This section describes a search for the share of Mo replaced by Nb that brings the formation energy of Mo4Te3Se2S3 (Pm) to -0.6377 eV/atom, within 0.0090 eV/atom. All runs use PBE+D3(BJ) in VASP 6.6.1. The set of admissible settings is restricted to 0, 25, 50, 75 and 100 %.

Starting at 75 %, the value obtained is -0.7562 eV/atom. The result lies below the target. To establish which way the value moves, a further run is made at 25 %. It yields -0.6653 eV/atom. The straight line through the two latest results crosses the target at about 10 %. Accordingly, the next run is made at 0 %, the closest available setting. It gives -0.6356 eV/atom. This value agrees with the target of -0.6377 eV/atom within the tolerance, so no further run is required.

For reference, all runs described above are summarised below in chronological order.

```
share replaced (%)  formation energy (eV/atom)
75                                     -0.7562
25                                     -0.6653
0                                      -0.6356
```